**Target gap between filled and empty levels for SnSiO4 (Cmmm): search over share of O replaced by N**

At which share of O replaced by N does the gap between filled and empty levels of SnSiO4 (Cmmm) reach 3.49 eV, within 0.03 eV? Calculations with PBE0@PBE in GPAW answer this. Crystal structures come from a prior relaxation with r2SCAN. The available settings are 0, 6.25, 12.5 and 25 %. Runs at other settings are not possible.

A first run at 12.5 % yields 3.57 eV.

This is too high, and one run does not show which way to go, so a second run is made at 6.25 %. It gives 4.03 eV.

The direction was wrong. A run at 25 %, on the other side, gives 3.50 eV.

This meets the target 3.49 eV within the tolerance. The search ends here, after three runs.